Which of the crystals that contain iodine has the wanted mean nearest-neighbour distance

This entry searches 8 crystals that contain iodine for one with a mean nearest-neighbour distance of 2.800 Å, allowing 0.040 Å. I calculate candidates in turn with WC, using SIESTA. The following table gives the known mean atomic mass for every candidate.

```
candidate           mean atomic mass (u)
AgI (zinc blende)                 117.39
KBaI3 (Pnma)                      111.43
Zn2AsI (R3m)                       83.15
AgS4I (I4_1/a)                     60.50
Au2IO3 (R-3m)                      94.81
Cu3AgI4 (P-43m)                   100.76
CsI (rock salt)                   129.91
Rb2AgSbI6 (P4/mmm)                116.20
```

Among crystals that contain iodine, the mean atomic mass and the mean nearest-neighbour distance have mostly risen together in earlier results: where the mean atomic mass is higher, the mean nearest-neighbour distance is usually larger. The search uses this as a guide.

1. Starting with Zn2AsI, the mean nearest-neighbour distance is 2.488 Å.
2. The value falls short, so I move to Au2IO3, where the mean atomic mass is higher (94.81 u). It gives 2.204 Å.
3. Against the tendency, Au2IO3 moved the value away from the target. Mean atomic mass is clearly not all that counts. I continue. Since the value is too low, a higher mean atomic mass is needed. AgI has 117.39 u and gives 2.794 Å.

This is the crystal that was looked for, so the search ends here.